**Matching a target elastic constant C44 within crystals of space group P-62m**

Among 12 crystals of space group P-62m, you look for an elastic constant C44 of 151.2 GPa, with a tolerance of 5.0 GPa. The calculations run one by one in the unnamed plane-wave code with PBE.

For each candidate we already know the formation energy from previous calculations, as the table shows.

```json
[
  {"candidate": "Ni6Sn2P", "formation energy (eV/atom)": -0.28},
  {"candidate": "LaInAu", "formation energy (eV/atom)": -0.77},
  {"candidate": "Ta2WN3", "formation energy (eV/atom)": -0.84},
  {"candidate": "LaMgTl", "formation energy (eV/atom)": -0.38},
  {"candidate": "CaLiAs", "formation energy (eV/atom)": -1.06},
  {"candidate": "Zr12MnNiTe4", "formation energy (eV/atom)": -0.56},
  {"candidate": "MgAgP", "formation energy (eV/atom)": -0.30},
  {"candidate": "PdPtSi", "formation energy (eV/atom)": -0.71},
  {"candidate": "ZrTa2N3", "formation energy (eV/atom)": -1.24},
  {"candidate": "Mg6Si2B", "formation energy (eV/atom)": 0.04},
  {"candidate": "Ni6Sn2C", "formation energy (eV/atom)": 0.05},
  {"candidate": "TaNb5N6", "formation energy (eV/atom)": -1.14}
]
```

Among crystals of space group P-62m, those with a higher formation energy mostly have a lower elastic constant C44 in earlier results, and this guides our choice.

1. MgAgP comes first, with an elastic constant C44 of 11.8 GPa.
2. The result lies below the target. You move to a lower formation energy and pick ZrTa2N3 (-1.24 eV/atom), which yields 153.9 GPa.

That matches the target of 151.2 GPa, and the search ends after two runs.